Target: a mean nearest-neighbour distance of 2.96 Å (tolerance 0.01 Å) for LaS (rock salt), adjusted through the share of S replaced by Se. Method: PBEsol, VASP. Within this data set, the setting takes the values 0, 25, 50, 75 and 100 % only.

Starting at 100 %, the calculation gives 3.01 Å. A value that is too high at the very end of the range leaves only the settings on one side to be tried, and the search accordingly moved to 75 %, where the result was 2.98 Å.

Drawing a straight line through the last two points places the target at about 58 %. The run at 50 %, the nearest available setting, gives 2.96 Å. This meets the target within the tolerance, so the search terminates.